The target for TaVO4 (I4_1md) is a strain normal to the plane of -1.4 %, within 0.2 %. The setting to find is the biaxial strain in the (001) plane, and PBEsol calculations in VASP are used for it. The available settings are -2, -1, +1 and +2 %, and no others.

A first run at +1 % comes out at -0.8 %. We are too high at the moment. Since a crystal that is stretched in a plane usually gets thinner across it, +2 % is the sensible next step. It comes out at -1.5 %. Good enough. The search is finished. If exactly -1.4 % is wanted, interpolation between runs points to about +1.86 %.